### Selecting among crystals that contain molybdenum by formation energy

This search covered 12 crystals that contain molybdenum and sought a formation energy of -0.651 eV/atom, within 0.020 eV/atom. Each candidate was calculated individually with PET-OMat-S+D3(BJ) using UPET. Values of the mean nearest-neighbour distance from earlier calculations were available for all candidates and are given below.

```
candidate,structure,mean nearest-neighbour distance (Å)
Mo2Se3S,P2/m,2.46
MoTeSe,R3m,2.59
WMo4S10,Cm,2.40
Mo2TeSe2S,Pm,2.52
MoSeS,C2/m,2.44
WMoS4,P-6m2,2.40
Mo2TeS3,Cm,2.45
WMoSe3S,P2_1/m,2.47
Mo4Te3Se4S,P3m1,2.56
WMo3Se2S6,Cm,2.42
W3MoTe2Se6,Pm,2.56
MoSeS,P-3m1,2.44
```

Previous results on crystals that contain molybdenum showed the mean nearest-neighbour distance and the formation energy mostly rising together, those with a larger mean nearest-neighbour distance having a higher formation energy. This guided the search.

The search started with MoSeS (P-3m1) and obtained -0.841 eV/atom. To raise the result, we selected Mo2TeSe2S, whose mean nearest-neighbour distance of 2.52 Å was larger, and obtained -0.648 eV/atom. The search among crystals ended here, as this candidate matched the target within the tolerance.